Determination of the biaxial strain in the (110) plane at which AlGa6InSb8 (F-43m) attains a prescribed volume per atom

For AlGa6InSb8 (F-43m), the biaxial strain in the (110) plane is sought at which the volume per atom equals 32.1 Å³ within a tolerance of 0.1 Å³. The calculations are done with PET-OMat-S in UPET 0.3.1. Only the settings 0, +1, +2 and +3 % are available for the runs.

The first run, at +2 %, gives 31.8 Å³.

The result so far is too low, and since stretching a crystal usually gives it more volume, the setting +3 % is the appropriate next step. It gives 32.3 Å³. Since +2 % and +3 % are adjacent settings whose results enclose the target of 32.1 Å³, and neither lies within the tolerance, no suitable setting exists. The best available is +3 %, giving 32.3 Å³. A linear estimate between the two results puts the target at about +2.6 %.